Which of 13 crystals of space group Amm2 has a formation energy of -1.87 eV/atom, within 0.10 eV/atom? We calculate the formation energy one candidate at a time with PBE in VASP 6.6.1.

The candidates and their mean atomic mass, which is known in advance, are as follows.

```json
[
  {"candidate": "Nd2Co2Pt6As", "mean atomic mass (u)": 150},
  {"candidate": "Ca3Er2Ni17Ge8", "mean atomic mass (u)": 68},
  {"candidate": "Ga4Sb3P", "mean atomic mass (u)": 84},
  {"candidate": "NbInSn2O6", "mean atomic mass (u)": 54},
  {"candidate": "K4Li2AsP", "mean atomic mass (u)": 35},
  {"candidate": "AlGaIn6Se8", "mean atomic mass (u)": 89},
  {"candidate": "MnCrIr2B2", "mean atomic mass (u)": 85},
  {"candidate": "Zn4Se3O", "mean atomic mass (u)": 64},
  {"candidate": "Nb3Zn4W3", "mean atomic mass (u)": 109},
  {"candidate": "KLaTi2O6", "mean atomic mass (u)": 37},
  {"candidate": "Be3HgO4", "mean atomic mass (u)": 36},
  {"candidate": "Zn4SeO3", "mean atomic mass (u)": 49},
  {"candidate": "SrSc4PbO8", "mean atomic mass (u)": 43}
]
```

Earlier results give us a hint for crystals of space group Amm2. Those whose mean atomic mass is higher mostly have a formation energy that is higher, so we pick candidates with that in mind. We start with Nd2Co2Pt6As, whose formation energy comes out as -0.66 eV/atom. Since the result is above the target, we pick a crystal with a lower mean atomic mass, namely Nb3Zn4W3 (109 u). It gives 0.18 eV/atom. This time the rule of thumb fails: Nb3Zn4W3 takes us further from the target, which shows that the mean atomic mass alone does not decide the outcome. We continue. With the result above the target, the next choice is SrSc4PbO8, which has a lower mean atomic mass of 43 u. Its result is -3.04 eV/atom. A linear estimate from the last two results points to a mean atomic mass near 67 u. Among those left, Ca3Er2Ni17Ge8 is closest with 68 u, and its result is -0.46 eV/atom. A straight line through the last two results puts the target at a mean atomic mass of about 54 u. Of the crystals left, NbInSn2O6 comes nearest, at 54 u, and gives -1.79 eV/atom. That matches the target of -1.87 eV/atom, so this is the crystal we were looking for, found after five runs.